Calculations with LDA, run in PySCF 2.15.1, are used here to find which of 14 single layers has an ionisation energy of 4.77 eV, within a tolerance of 0.09 eV, testing one candidate at a time. These calculations start from structures that had already been relaxed, using PBEsol rather than the method applied here.

Earlier calculations already provide the band gap of each candidate, as listed below.

| candidate | band gap (eV) |
|---|---|
| MoS2 | 1.830 |
| WMo2S6 | 1.752 |
| BiSb3Se6 | 0.532 |
| HgGeCl6 | 2.332 |
| HgGeBr6 | 1.340 |
| Ge4TeSe3 | 0.790 |
| BiSb3S6 | 0.627 |
| Sn2SeS | 0.957 |
| ZrHfS4 | 1.005 |
| PbSe | 1.069 |
| NbReMo2S8 | 1.239 |
| Bi3Sb3Te2Se3S4 | 0.665 |
| ZnBi2S4 | 1.086 |
| NbReS4 | 1.448 |

In earlier results for single layers, the band gap and the ionisation energy have mostly risen together, so that a larger band gap meant a higher ionisation energy. The search follows this trend.

For NbReS4, tried first, the ionisation energy is 5.89 eV. The result is above the target. Turning to a crystal with a smaller band gap, we pick Ge4TeSe3 (0.790 eV) and get 4.40 eV. A linear estimate from the two latest results suggests a band gap of roughly 0.953 eV. Among those not yet tried, Sn2SeS is nearest, with 0.957 eV. Its result is 4.63 eV. A straight line through the last two results puts the target at a band gap of about 1.059 eV. Of the candidates left, PbSe comes nearest (1.069 eV), and it gives 4.72 eV. This is close enough to the target of 4.77 eV, so this crystal is the one the search was looking for, found after four runs.